# Finding the biaxial strain in the (0001) plane that gives Co3Mo (P6_3/mmc) a chosen density

We want the biaxial strain in the (0001) plane at which Co3Mo (P6_3/mmc) has a density of 10.322 g/cm³, within 0.010 g/cm³. To find it, runs are made with PBEsol in VASP 6.6.1. The choice of settings is limited to -0.5, 0, +0.5 and +1 %, and no further values can be calculated.

We begin at 0 %, which gives 10.245 g/cm³. So far the result is too low. Given that stretching a crystal usually lowers its density, the setting on the side indicated is -0.5 %, and it yields 10.317 g/cm³. The result falls within the tolerance, so no further runs are needed. In all, two runs were made.